## Screening films that contain arsenic for a target ionisation energy

This search covers 12 films that contain arsenic. The aim is an ionisation energy of 5.572 eV, within 0.040 eV, calculated with PBE in GPAW 26.7.0, one crystal after another. The structures come from an earlier relaxation with PBEsol, a different method from the one used here. The table lists the band gap of every candidate, taken from earlier calculations.

| candidate | crystal structure | film | band gap (eV) |
|---|---|---|---|
| GaAs(10-10) | – | 10 Å, As at the surface | 1.09 |
| Ga3As2P(10-10) | P6_3mc | 3.4 Å | 1.85 |
| Al2In3As2P3(010) | Cm | 4.1 Å | 1.88 |
| AlInSbAs(11-20) | R3m | 8.6 Å | 0.90 |
| Al3Ga2As2P3(010) | Cm | 7.8 Å | 1.20 |
| Al2Ga4Sb3As3(010) | Cm | 12.5 Å | 0.66 |
| AlGa2AsP2(010) | Cm | 5.9 Å | 0.35 |
| AlGa2As2P(100) | I-4m2 | 5.9 Å | 0.25 |
| In4SbAsP2(010) | Cm | 6.4 Å | 0.43 |
| MgSiAs2(11-20) | – | 10 Å, As at the surface | 0.43 |
| BAsO4(100) | I-4 | 4.5 Å | 2.84 |
| GaInAs2(11-20) | P3m1 | 4.1 Å | 1.72 |

The choice follows a trend from earlier results: in films that contain arsenic, the band gap and ionisation energy mostly rise together, so a larger band gap points to a higher ionisation energy. We start with In4SbAsP2(010) and get 4.847 eV. The result lies below the target. Next is Ga3As2P(10-10), whose band gap is larger (1.85 eV), and it yields 5.284 eV. Linear estimate: a band gap of about 2.79 eV. Nearest remaining candidate: BAsO4(100) (2.84 eV). Result: 6.433 eV. The linear estimate from the last two results points to a band gap near 2.10 eV. The closest remaining candidate is Al2In3As2P3(010), at 1.88 eV. Result: 5.362 eV. The search stops here after four runs. The results so far and the search rule put the wanted band gap between 1.88 eV and 2.84 eV, but none of the untried candidates falls in that range. The closest result is 5.362 eV for Al2In3As2P3(010).